Finding which of the crystals that contain hafnium reach a wanted Young's modulus

A Young's modulus of 347.1 GPa, within 10.0 GPa, is the target. The 11 candidates are crystals that contain hafnium, and each is calculated individually with PET-OMat-S in UPET 0.3.1. The table below lists the formation energy for each candidate. The values come from earlier calculations.

| candidate | structure | formation energy (eV/atom) |
|---|---|---|
| Hf3TaSiGe | Aem2 | -0.62 |
| HfTa2N3 | P-6m2 | -1.08 |
| HfAlB4 | Pmmm | -0.45 |
| ZrHf3N4 | R-3m | -1.81 |
| Hf2Si3Ge | C2 | -0.45 |
| Zr3HfC2N2 | Pmm2 | -1.43 |
| HfTiGe2 | P4/mmm | -0.51 |
| HfTaVC2 | R3m | -0.59 |
| HfCrC | P3m1 | -0.29 |
| HfVGa4 | Pmmm | -0.13 |
| Hf3VWC5 | R3m | -0.66 |

The choice of candidates rests on earlier results for crystals that contain hafnium. In these, the Young's modulus is mostly lower where the formation energy is higher.

Beginning with HfAlB4, the calculated Young's modulus is 335.4 GPa. Being below the target, this calls for a candidate with a lower formation energy. HfTiGe2, at -0.51 eV/atom, gives 95.8 GPa. The rule of thumb fails for HfTiGe2, whose result moved away from the target. The formation energy does not determine everything. Since the result is too low, ZrHf3N4 is chosen next for its lower formation energy of -1.81 eV/atom. It yields 342.0 GPa. With this result, the target of 347.1 GPa is met within the tolerance. The crystal sought has thus been found.